Searching crystals of space group Pmmm for a given density

The aim is to find, among 15 crystals of space group Pmmm, a crystal whose density is 2.854 g/cm³ to within 0.200 g/cm³. Candidates were calculated one after another using PBE in the unnamed plane-wave code.

Each candidate is listed below together with its known mean atomic mass.

| candidate | mean atomic mass (u) |
|---|---|
| Al2Tl | 86.11 |
| BN | 12.41 |
| Ti2H | 32.25 |
| Si | 28.09 |
| Be | 9.01 |
| In3SbAs2 | 102.68 |
| Si5Ge | 35.51 |
| Hf3Si2N | 100.94 |
| Hf2Al3B | 74.79 |
| Cd | 112.41 |
| GeB2C3 | 21.71 |
| Ge5Sn | 80.31 |
| BC | 11.41 |
| BAs | 42.87 |
| AlCu3 | 54.41 |

Within crystals of space group Pmmm, the mean atomic mass and the density have mostly risen together in earlier results, those with a higher mean atomic mass having a higher density. The next candidate is chosen accordingly. A first calculation on Be yields 1.511 g/cm³. To raise the result, a candidate with a higher mean atomic mass is needed. Si5Ge, at 35.51 u, gives 3.787 g/cm³. Linear estimate from the last two results: a mean atomic mass of about 24.65 u. The closest remaining candidate is GeB2C3, at 21.71 u. It gives 2.145 g/cm³. The last two results define a straight line. It reaches the target at a mean atomic mass of about 27.67 u. Among those left, Si is closest, at 28.09 u, and gives 2.838 g/cm³. This is the crystal that was looked for, and the search concludes after four runs.